Pressure as a control of the mean nearest-neighbour distance in KAlMo2O8 (P-3m1)

We determine the pressure at which the mean nearest-neighbour distance of KAlMo2O8 (P-3m1) reaches 1.859 Å, within 0.001 Å, using PBEsol calculations in VASP 6.6.1. Calculations are available only at 0, 1.5, 3, 4.5 and 6 GPa.

The calculation at 4.5 GPa, the starting point, gives 1.836 Å. It is known that pressure usually brings the atoms closer together. As the result was too low, the search moved to 3 GPa and obtained 1.842 Å. A straight line through the two most recent points meets the target near −1.2 GPa. The run at 0 GPa, the nearest possible setting, yields 1.859 Å. With this, the search for 1.859 Å is complete after three runs.